The task is to find the share of Ga replaced by Al that gives Ga6Sb3As2P (Pm) a formation energy of −0.2532 eV/atom within 0.0080 eV/atom. Each run is a PBE calculation in VASP. Runs are restricted to the following settings: 0, 16.7, 66.7, 83.3 and 100 %.

I started at 66.7 %, which gives −0.2775 eV/atom. That is too low, and one run does not show which way to go, so the second run is at 16.7 %. It gives −0.2351 eV/atom. There is no setting between 16.7 % and 66.7 %, and the target of −0.2532 eV/atom sits between their results without either being within the tolerance. The closest is 16.7 %, giving −0.2351 eV/atom. A linear estimate for the target is about 38 %.